Using VASP 6.6.1 and PBE, we look for the strain along [010] under uniaxial stress at which the calculated minimum direct gap of Sc2InN3 (Immm) equals 1.572 eV, allowing a deviation of 0.010 eV. You are limited to the settings -3, -2, -1 and 0 %, and no runs can be made at values in between.

A first run at 0 % gives a value of 1.629 eV. Since the first run already sat at an end of the range and came out too high, the search can only move the other way. -2 % gives 1.499 eV.

If we draw a straight line through the two most recent results, it meets the target near -0.9 %. We therefore run at -1 %, the closest setting we can use, and get 1.567 eV. This result is within the tolerance, which completes the search.